Target for this search: a mean nearest-neighbour distance of 2.673 Å for NaYAg5Ir5 (Cmm2), within 0.003 Å, set by choosing the pressure. The runs are done with MACE-MPA-0 in MACE. We can run the calculations at 0, 3, 6, 9 and 12 GPa, and at no other settings.

The search begins at 0 GPa, which gives 2.693 Å. Our value at this stage is too high, and pressure usually brings the atoms closer together. The next setting is therefore 3 GPa, with a result of 2.678 Å. Since the value moved the right way but fell short, 6 GPa is tried next, with a result of 2.664 Å. Neither 3 GPa nor 6 GPa is close enough, although these neighbouring settings give results on either side of 2.673 Å. Of the two, 3 GPa is closer, at 2.678 Å. A linear estimate between them reaches the target at roughly 4.1 GPa.